Our goal was a minimum direct gap of 2.33 eV, within 0.02 eV, for MgTe (NiAs type). The question was which thickness of a film with (10-10) faces gave this, and we found out by calculation with r2SCAN in VASP 6.6.1. We could only run calculations at 7.2, 10.9, 14.5 and 18.1 Å, so we limited the search to these settings.

As a starting point we chose 14.5 Å. The result was 1.95 eV. Too low. One run did not tell us the direction, so we made a second one at 10.9 Å and got 2.10 eV. Still short of the target, we kept going in the same direction to 7.2 Å. The result was 2.34 eV. This was within the tolerance, so the search stopped here.